Goal: find the biaxial strain in the (0001) plane at which the minimum direct gap of SiC (P3m1) reaches 4.034 eV, within 0.010 eV. We run PBE0@PBE calculations in GPAW. We take structures that were relaxed beforehand with PBEsol, not with the method of these calculations. The setup allows runs at -0.75, 0, +0.75 and +1.5 % and at no other settings.

The run at 0 % gives 3.908 eV.

That is too low, and one run does not show which way to go. A second run at +0.75 % gives 3.976 eV.

We fit a straight line to the last two runs, which hits the target near +1.39 %. The run at +1.5 %, closest to that, gives 4.037 eV.

The result falls within the tolerance, and the search ends.